We want the strain along [001] under uniaxial stress at which the uniaxial stress of La3Al2FeO9 (P4/mmm) comes to -3.3 GPa, give or take 0.6 GPa, and we are finding it with CHGNet 0.3.0 in the chgnet package. Only -3, -1.5, +1.5 and +3 % are open to us as settings for the runs.

Starting from +3 %, we get 5.6 GPa. Our current value is too high, and more stretching needs more tensile stress. That tells us which side to search, so the next setting was +1.5 %, giving 3.0 GPa. A straight line through the last two runs reaches the target at about -2.1 %. The nearest setting we can use is -1.5 %, which gives -3.1 GPa. That result falls inside the tolerance, which completes the search.